Search among crystals that contain lead for a crystal with a given formation energy

This search looked for a crystal among 9 crystals that contain lead whose formation energy was -1.57 eV/atom to within 0.10 eV/atom. Each candidate was calculated separately with r2SCAN in VASP. Values of mean atomic mass, available in advance for all candidates, are listed here.

```
candidate     structure  mean atomic mass (u)
Al2SnPbO6            R3                    48
HfTi2Pb3Se9        Cmmm                   107
HgPbTeS            P3m1                   142
Cd2Pb2TeSe2S         Pm                   120
Si3Ge4Pb             Cm                    73
Ba2SnPbO6          I4/m                    70
Li2HgPb        P6_3/mmc                   105
SiGe5Pb4           Imm2                   122
LaNbPb2O6        P4/mmm                    74
```

Among crystals that contain lead, a higher mean atomic mass had mostly gone with a higher formation energy in earlier results, and the choice was guided by this.

The first candidate was Si3Ge4Pb, with a formation energy of 0.16 eV/atom. Being too high, the value called for a crystal with a lower mean atomic mass. Al2SnPbO6, at 48 u, was chosen and gave -2.33 eV/atom. Since the last result fell short of the target, Ba2SnPbO6 was tried next, as its mean atomic mass of 70 u was higher. It gave -2.22 eV/atom. Outcome of the search: no match. Following the results and the rule used to choose candidates, the mean atomic mass of the wanted crystal was expected to lie between 70 u and 73 u. No untried candidate was in that window. The closest value, -2.22 eV/atom, came from Ba2SnPbO6.